This search covers 12 crystals that contain chlorine, and the aim is a band gap of 7.74 eV within 0.20 eV. Candidates are calculated one by one with HSE06 in PySCF 2.15.1. Relaxation of the crystal structures had been done beforehand with r2SCAN. Each candidate's mean atomic mass, known beforehand, appears in the table below.

```
candidate              mean atomic mass (u)
CaBrCl (half-Heusler)                    52
MgCl2 (Pnnm)                             32
BiCl3 (P6_3/m)                           79
RbCl (rock salt)                         60
AgCl (rock salt)                         72
LaCl3 (P6_3/m)                           61
CsClO3 (R3m)                             43
CaCl2 (fluorite)                         37
K2PdCl4 (P4/mmm)                         47
KCl (rock salt)                          37
CuCl (zinc blende)                       49
LiCl (rock salt)                         21
```

Among crystals that contain chlorine, a higher mean atomic mass has mostly gone with a smaller band gap in earlier results. The choice of candidates follows this trend.

The first candidate is MgCl2, with a band gap of 5.94 eV.

Too low. Next comes LiCl, whose mean atomic mass is lower, at 21 u, and its result is 7.74 eV.

Its value matches the target of 7.74 eV within the tolerance, so the search ends here.